The task: among 13 crystals that contain aluminium, find one whose minimum direct gap is 0.50 eV, within 0.10 eV. We run PBEsol in FLEUR for one crystal at a time. The geometry of each crystal was relaxed earlier, using PBE. For each candidate we already know the mean atomic mass. The table lists it.

<table>
<tr><th>candidate</th><th>mean atomic mass (u)</th></tr>
<tr><td>Sc8AlInN10 (R-3m)</td><td>32.1</td></tr>
<tr><td>AlGaInN3 (Imm2)</td><td>42.3</td></tr>
<tr><td>AlInAsP (R3m)</td><td>61.9</td></tr>
<tr><td>InAlN2 (P3m1)</td><td>42.5</td></tr>
<tr><td>LaYAl2O6 (R32)</td><td>37.8</td></tr>
<tr><td>Mg2TaAlO6 (P4/mmm)</td><td>35.3</td></tr>
<tr><td>YSc2AlN4 (R3m)</td><td>32.7</td></tr>
<tr><td>Al4SbAsP2 (Pmm2)</td><td>45.8</td></tr>
<tr><td>AlInAsP (P3m1)</td><td>61.9</td></tr>
<tr><td>Al3BN4 (P-43m)</td><td>18.5</td></tr>
<tr><td>LaAlO3 (R-3c)</td><td>42.8</td></tr>
<tr><td>AlGaSbAs (R3m)</td><td>73.3</td></tr>
<tr><td>YAl3N4 (Pm)</td><td>28.2</td></tr>
</table>

Earlier results for crystals that contain aluminium link the two properties the opposite way: a higher mean atomic mass mostly comes with a smaller minimum direct gap. This holds for crystals that contain aluminium, and we use it to guide the choice. We begin with Al4SbAsP2 and get 0.65 eV. The result is too high. We move to a higher mean atomic mass and take AlInAsP (P3m1) (61.9 u). It gives 0.57 eV. That is close enough to 0.50 eV. This crystal is the one we wanted.